Among 12 crystals that contain nitrogen, we look for an effective electron mass of 2.34 mₑ within 0.10 mₑ. Candidates are run one after another with LDA in Quantum ESPRESSO. Geometries were relaxed with r2SCAN before the runs reported here.

The table below lists the band gap for each candidate, as known from earlier calculations.

```json
[
  {"candidate": "Ba2H3NO6 (P-62m)", "band gap (eV)": 2.7},
  {"candidate": "YScIn2N4 (P4mm)", "band gap (eV)": 0.5},
  {"candidate": "Sr2H3NO6 (P-62m)", "band gap (eV)": 2.8},
  {"candidate": "Ca2H3NO6 (P-62m)", "band gap (eV)": 2.8},
  {"candidate": "YScGaN3 (P3m1)", "band gap (eV)": 0.7},
  {"candidate": "ScIn3N4 (P3m1)", "band gap (eV)": 0.5},
  {"candidate": "NaNO2 (Imm2)", "band gap (eV)": 2.3},
  {"candidate": "AlGa4In3N8 (Pm)", "band gap (eV)": 0.8},
  {"candidate": "CuSeCN (P6_3mc)", "band gap (eV)": 1.7},
  {"candidate": "Sc5Al3N8 (P3m1)", "band gap (eV)": 1.3},
  {"candidate": "ScInN2 (R3m)", "band gap (eV)": 1.2},
  {"candidate": "NaCNO (R3m)", "band gap (eV)": 4.2}
]
```

For crystals that contain nitrogen, earlier results mostly pair a larger band gap with a larger effective electron mass. Candidates are picked with this in mind.

The first candidate is Sc5Al3N8, with an effective electron mass of 0.58 mₑ.

The value lies below the target. Next is Sr2H3NO6, whose band gap of 2.8 eV is larger, and it gives 2.31 mₑ.

That matches the target of 2.34 mₑ, and the search among crystals stops here.